A crystal with the wanted effective electron mass among crystals of space group Amm2

We looked for a crystal with an effective electron mass of 0.959 mₑ, give or take 0.040 mₑ, among 14 crystals of space group Amm2. Candidates were calculated one by one with LDA in GPAW.

Earlier calculations give the band gap of each candidate, listed below.

\begin{tabular}{lr}
\hline
candidate & band gap (eV) \\
\hline
BaCaHf2O6 & 3.63 \\
Sr2HfTiO6 & 2.61 \\
BaCaZr2O6 & 3.34 \\
SrCa3Zn2N4 & 0.66 \\
Ba2TiPbO6 & 0.83 \\
Al4GaIn3As8 & 0.78 \\
YCuS2O8 & 2.06 \\
CsNa5S6 & 0.63 \\
ZrSiO4 & 4.82 \\
YAuS2O8 & 1.51 \\
Al4As3P & 1.16 \\
BaHf2PbO6 & 3.73 \\
KNa5S6 & 0.63 \\
SrCaHf2O6 & 3.82 \\
\hline
\end{tabular}

Among crystals of space group Amm2, a larger band gap has mostly gone with a larger effective electron mass in earlier results, and the search uses that as a guide.

1. The first candidate is Al4GaIn3As8, with an effective electron mass of 0.063 mₑ.
2. That is too low, so next comes a crystal with a larger band gap: BaHf2PbO6, at 3.73 eV. It gives 0.966 mₑ.

With 0.966 mₑ, BaHf2PbO6 reaches the target. It took two runs.